The task is to find the pressure that brings the lattice parameter a of TaNbC2 (P-6) to 5.2078 Å, within 0.0040 Å, using AM05 in SIESTA. Before guessing, remember that the setting can only be 0, 2.5, 5, 7.5 and 10 GPa, because those are the runs we are able to do.

Our first run is at 2.5 GPa, and it returns 5.2290 Å.

Here is the reasoning. The value is too high, and pressure usually shortens the lattice parameters. Following that, we pick 7.5 GPa and get 5.1897 Å.

A linear estimate from the last two runs points to about 5.2 GPa. Taking the nearest available setting, 5 GPa, we get 5.2085 Å.

So we are within the tolerance of the target and can stop here.